At which biaxial strain in its plane does WS2 (single layer) reach a maximum zone-centre phonon frequency without LO shift of 443 cm⁻¹, within 1 cm⁻¹? We answer that by running GFN1-xTB calculations in tblite 0.8.0. We can only run it at -2, -1, 0, +1 and +2 %, so those are the settings to pick from.

At 0 %, the result is 450 cm⁻¹. That's too high, and from one run we can't tell which way to go, so we try +1 %. It gives 443 cm⁻¹. This result meets the target within the tolerance, and with two runs made, we're finished.